The question is this. At which thickness of a film with (010) faces does the minimum direct gap of MgGeN2 (Pna2_1) reach 2.26 eV, within 0.01 eV? We answer it with calculations using PBEsol in VASP. Runs can only be made at 6.6, 9.9, 13.2 and 16.6 Å.

A first calculation at 13.2 Å gives 2.22 eV. We are below the target so far. To learn which way to go, we calculate at 9.9 Å as well, which gives 2.16 eV. We moved in the wrong direction. So the next run goes to the other side, to 16.6 Å, which gives 2.26 eV. This meets the target of 2.26 eV within the tolerance. The search took three runs.